This section reports on a search for the biaxial strain in the (0001) plane at which GaInSbP (P3m1) attains a band gap of 0.624 eV, with a tolerance of 0.006 eV. All runs use HSE06 in VASP. All calculations start from structures that had previously been relaxed with PBEsol. Runs are possible at -0.5, 0, +0.5 and +1 % and at no other settings.

The initial run was made at 0 % and produced 0.664 eV. This value is too high, and a single run does not show in which direction to proceed. A second run was therefore made at -0.5 %, giving 0.698 eV. A linear estimate from the last two results places the target at about +0.59 %. The run was made at +0.5 %, the closest setting available, and yielded 0.625 eV. The tolerance is met, and the search is accordingly closed.